Al2Ga3InN6 (R3): reaching a target minimum direct gap by varying the biaxial strain in the (11-20) plane

Which biaxial strain in the (11-20) plane gives Al2Ga3InN6 (R3) a minimum direct gap of 2.061 eV? A result within 0.009 eV counts as a hit. Runs are made with PBEsol in VASP. The calculations can be done only at -3, -2, -1 and 0 %.

At 0 %, the first run gives 1.985 eV.

The first run was made at an extreme setting. Its result was too low. That leaves only the settings on one side. The next choice is -1 %, which gives 2.037 eV.

The direction was right, but the step was too small. The next run is at -3 %. The result is 2.121 eV.

By a straight line through the last two points, the target lies at about -1.6 %. We run at -2 %, the nearest setting. This gives 2.083 eV.

The search ends without a match. The results for -2 % and -1 % lie on either side of 2.061 eV. Both miss the tolerance. We report -2 %, with 2.083 eV, as the closest. Between the two results, a straight line reaches 2.061 eV at about -1.5 %.